The question here is which of 10 crystals of three elements has a volume per atom of 14.1 Å³, within 0.5 Å³. I calculated the volume per atom for one candidate at a time with r2SCAN in VASP 6.6.1. For all candidates the mean atomic mass is known beforehand, as shown here.

| candidate | structure | mean atomic mass (u) |
|---|---|---|
| Ti2GaC | P6_3/mmc | 44 |
| GePb2C | P-4m2 | 125 |
| Sr2SO | Pmma | 56 |
| In3AsP2 | P3m1 | 80 |
| HfTa2Ge6 | C222 | 108 |
| TlAsF6 | R-3 | 49 |
| Na3ScF6 | Fm-3m | 23 |
| ZrHfN2 | R-3m | 74 |
| MgSiO3 | R3c | 20 |
| InW6Sn | Pm-3 | 167 |

Among crystals of three elements, a higher mean atomic mass has mostly gone with a larger volume per atom in earlier results. This guided the choice of candidates.

1. A first calculation for InW6Sn gave 16.7 Å³.
2. This is too high, so I turned to a crystal with a lower mean atomic mass: GePb2C, whose mean atomic mass is 125 u. It gave 25.3 Å³.
3. With GePb2C, the value moved away from the target instead of toward it, so the mean atomic mass cannot be the only factor. With the result too high, a lower mean atomic mass was called for, and Ti2GaC (44 u) came next, giving 13.6 Å³.

With this result inside the tolerance, this crystal is the one sought, found after three runs.